At which share of F replaced by Cl does the density of CsF (rock salt) reach 3.61 g/cm³, within 0.06 g/cm³? We answered this with calculations using PBEsol in Quantum ESPRESSO. The available runs are restricted to 0, 25, 50, 75 and 100 %, and intermediate settings were not computed.

The search began at 50 %, where the value is 3.80 g/cm³.

The value is above the target, but a single run gives no direction, so we tried 100 % next and obtained 3.42 g/cm³.

A straight line through the last two runs reaches the target at about 75 %. The nearest available setting is 75 %, which gives 3.57 g/cm³.

This is within the tolerance, which ends the search after three runs.